### Finding the shear strain between [001] and [110] that gives Mn2P (I4/mcm) a chosen mean nearest-neighbour distance

For Mn2P (I4/mcm), we look for the shear strain between [001] and [110] that gives a mean nearest-neighbour distance of 2.2668 Å (within 0.0008 Å). Calculations with PET-OMAD-S in UPET will tell us. Keep in mind that we cannot pick any setting we like. Runs exist for 0, +1.2, +2.4 and +3.6 % and nothing else.

We begin with a run at 0 %. It returns 2.2683 Å.

The first run sat at the edge of the available settings. Its result was too high, so every remaining candidate lies on one side. We try +1.2 % and get 2.2644 Å.

So the available settings are not fine enough. The target of 2.2668 Å falls between the results for 0 % and +1.2 %, two neighbours, and both miss. The closer result is for 0 %: 2.2683 Å. A linear estimate places the target at about +0.5 %.